We want the biaxial strain in the (0001) plane at which CoO (R3m) has a density of 5.93 g/cm³, to within 0.01 g/cm³. The runs below use PBEsol in VASP. Only the settings -3, -2, -1 and 0 % can be used here, so any value in between has to be judged from these runs.

We start at −3 %. This gives 6.04 g/cm³. At this point the result is too high. It is known that stretching a crystal usually lowers its density. Following that, the next run uses −2 %, and the value there is 5.99 g/cm³. A straight line through the last two runs reaches the target at about −0.8 %. The nearest available setting is −1 %, which gives 5.94 g/cm³. That result is close enough to the target, and the search ends.